Question: at which strain along [100] under uniaxial stress does the minimum direct gap of Al3Ga3AsP5 (Pmm2) reach 1.402 eV, within 0.004 eV? Calculations with LDA in CP2K answer it. The atomic positions and cells were relaxed with PBE before this step. Runs can be made only at -1, -0.5, 0, +0.5 and +1 %. Settings in between cannot be run.

The first run is at +0.5 %. It gives 1.421 eV. The result exceeds the target. To find the direction, a second run is made at -0.5 %. Result: 1.373 eV. By a linear estimate the target lies near +0.10 %. The nearest setting available is 0 %. Result: 1.403 eV. The tolerance is met. The search stops here.